The question is which pressure brings the maximum zone-centre phonon frequency without LO shift of TiAl3 (I4/mmm) to 375 cm⁻¹, within 1 cm⁻¹. Runs with PBEsol in VASP are used to find it. The available runs cover the settings 0, 1.5, 3, 4.5 and 6 GPa. No other setting can be run.

At 0 GPa, the result is 350 cm⁻¹. The first run was made at an extreme setting. Its result was too low. This left only the settings on one side as candidates. The next choice was 3 GPa, which gave 363 cm⁻¹. A linear estimate from the last two results points to about 5.8 GPa. The run at 6 GPa, the closest available setting, gives 375 cm⁻¹. The target was 375 cm⁻¹, and this result lies within the tolerance. The search therefore ends.